How pressure controls the volume per atom of LaAlO3 (cubic perovskite)

Goal of this search: a volume per atom of 10.394 Å³ for LaAlO3 (cubic perovskite), with a tolerance of 0.030 Å³. The setting varied is pressure. Calculations use r2SCAN+D3(BJ) in GPAW. The choice of settings is fixed. Calculations can be done at 0, 3, 6, 9 and 12 GPa, and at no other values.

The first run, at 0 GPa, gives 10.820 Å³. Here the result is too high. It is known that pressure lowers the volume per atom. Following this, we try 3 GPa. It yields 10.675 Å³. A straight line through the last two runs reaches the target near 8.8 GPa. The closest available setting is 9 GPa. It gives 10.411 Å³. That is close enough to 10.394 Å³. The search stops after three runs.